Using VASP with LDA, we determined which biaxial strain in the (110) plane brings the volume per atom of KHF2 (I4/mcm) to 12.55 Å³, allowing a deviation of 0.04 Å³. Runs are available at -2.4, -1.2, 0, +1.2 and +2.4 % and at no other settings.

The initial setting of 0 % results in 12.13 Å³.

Given that stretching a crystal usually gives it more volume, and that the value found so far is too low, the search continues at +2.4 %. The result there is 12.53 Å³. The target of 12.55 Å³ is met at +2.4 %, where the value is 12.53 Å³. This required two runs in total.